Among 14 crystals of space group P3m1 that contain nitrogen, we look for a bulk modulus of 78 GPa within 10 GPa. Candidates are run one after another, with MACE-MPA-0 in MACE. We already have the formation energy of every candidate from earlier calculations. The table shows them.

| candidate | formation energy (eV/atom) |
|---|---|
| In6AsP2N3 | 0.0533 |
| Hf3Al2MoN2 | -0.8639 |
| Al3P2N | -0.6467 |
| AlGa2N3 | -0.8395 |
| Al5GaP3N3 | -0.7570 |
| Hf2TiC2N | -1.2702 |
| Ta2W2CN3 | -0.5154 |
| Ta3Nb3V2N8 | -1.0131 |
| Ti5NbC3N3 | -1.2716 |
| Mg4SiSn3N8 | -0.4695 |
| TiTa4NbC2N4 | -0.8252 |
| HfNbCrN3 | -1.0813 |
| MgGeAsN | -0.4044 |
| TaGaN2 | -0.4728 |

Earlier results for crystals of space group P3m1 that contain nitrogen show that a higher formation energy mostly goes with a lower bulk modulus. This guides the choice.

First candidate: Ta2W2CN3, with 350 GPa.

The value is above the target. We move to a higher formation energy and try In6AsP2N3 (0.0533 eV/atom), which gives 75 GPa.

This is the crystal we wanted. We stop here.